Finding the pressure that gives SnPbSeS (Amm2) the wanted lattice parameter c

The goal is a lattice parameter c of 11.34 Å for SnPbSeS (Amm2), within 0.03 Å. We change the pressure and calculate the lattice parameter c with r2SCAN, using VASP. Pick the setting from this list: 0, 2, 4 and 6 GPa. Other values cannot be run.

At 2 GPa, the first run gives 11.64 Å. The value so far is too high. Since pressure usually shortens the lattice parameters, we move to 6 GPa. It gives 11.27 Å. The results at 2 GPa and 6 GPa bracket the target. Next we run at 4 GPa, between the two. It gives 11.43 Å. The closest result is 11.27 Å, from 6 GPa. It is still outside the tolerance. The target 11.34 Å lies between the results for the neighbours 4 GPa and 6 GPa. A straight line between these results crosses the target at about 5.1 GPa.